Which of the crystals that contain niobium has the wanted formation energy

The question is which of these 14 crystals that contain niobium has a formation energy of -1.708 eV/atom, within 0.080 eV/atom. The formation energy is calculated with PBE in GPAW 26.7.0, one candidate at a time. The table lists the mean nearest-neighbour distance for each candidate, as obtained in earlier calculations.

```
candidate,structure,mean nearest-neighbour distance (Å)
ScNbO4,P2_1/c,2.00
Ti3NbN4,I4/mmm,2.13
NbV3C4,Pm-3m,2.13
NbW2C3,P-3m1,2.19
NbMoO4,I-4m2,2.03
Nb4AsP3,C2,2.55
TaNbCN,Cm,2.24
NbWMo2,Heusler,2.77
HfTa2NbAl2Co6,P3m1,2.51
TaNb4C4N,Amm2,2.25
Hf3NbSi8,C222,2.61
NbPb2BiO6,Amm2,2.06
TiNbAl2,I4/mmm,2.82
Nb2SnC,P6_3/mmc,2.40
```

Earlier results for crystals that contain niobium show that those with a larger mean nearest-neighbour distance mostly have a higher formation energy. That guides the choice of the next candidate.

Starting with ScNbO4, the calculated formation energy is -2.926 eV/atom.

That is too low, so the next pick has a larger mean nearest-neighbour distance: Nb2SnC, with 2.40 Å. It gives -0.501 eV/atom.

From the last two results, the linear estimate is a mean nearest-neighbour distance of about 2.20 Å. Among those left, NbW2C3 is nearest with 2.19 Å. It gives -0.086 eV/atom.

The value for NbW2C3 went away from the target despite its mean nearest-neighbour distance, so that property alone does not settle it. The search goes on from here. To bring the value down, the next candidate has a smaller mean nearest-neighbour distance: NbMoO4 (2.03 Å). The result is -2.095 eV/atom.

A linear estimate from the last two points places the target near a mean nearest-neighbour distance of 2.06 Å. The nearest candidate left is NbPb2BiO6 (2.06 Å), which gives -1.656 eV/atom.

That result is within the tolerance of the target, so this is the crystal the search was after.